We look for the biaxial strain in the (001) plane that brings the volume per atom of Mn2Fe2CoNi3 (P4mm) to 10.438 Å³, with a tolerance of 0.020 Å³. The calculations use PBEsol as implemented in VASP 6.6.1. Runs can be carried out at -1.5, 0, +1.5 and +3 % but not in between or beyond these settings.

Our first run is at +1.5 % and gives 10.631 Å³.
So far the value is too high. Since stretching a crystal usually gives it more volume, the next run moves to the side that this points to, with 0 %, and gives 10.447 Å³.
At 0 % the result of 10.447 Å³ is close enough to 10.438 Å³, so we stop here after two runs.